The minimum direct gap of BaTiO3 (Amm2) is to be brought to 2.37 eV, within 0.01 eV. The required biaxial strain in the (010) plane is found by runs with LDA, done in GPAW. Before these calculations, the structures had been relaxed with PBEsol. Available settings: -1.5, -0.75, 0, +0.75 and +1.5 %. No other settings can be run.

First, 0 % is tried. It gives 2.35 eV. Too low a value is obtained. One run does not show the direction. A second run is therefore made at -0.75 %, with 2.34 eV. A straight line through the last two results points to about +1.50 %. The closest available setting, +1.5 %, gives 2.39 eV. The target is placed at about +0.60 % by a straight line through the last two runs. The run at +0.75 %, the nearest setting, gives 2.37 eV. The tolerance is met, so no further runs are needed.